This work finds, by PBEsol calculations with Quantum ESPRESSO, the thickness of a film with (10-10) faces for which the work function of PdPt2Sn6 (P-3m1) equals 4.430 eV to within 0.002 eV. Within this study, simulations are restricted to 3.9, 7.9, 11.8 and 15.7 Å.

The first run, at 3.9 Å, gives 4.559 eV. Starting from the outermost setting produced a result that was too high. This leaves one side of the range, and 11.8 Å is tried next, giving 4.426 eV.

The results at 3.9 Å and 11.8 Å bracket the target. At 7.9 Å, between them, the value is 4.431 eV. Agreement with the target of 4.430 eV is within the tolerance, which concludes the search after three runs.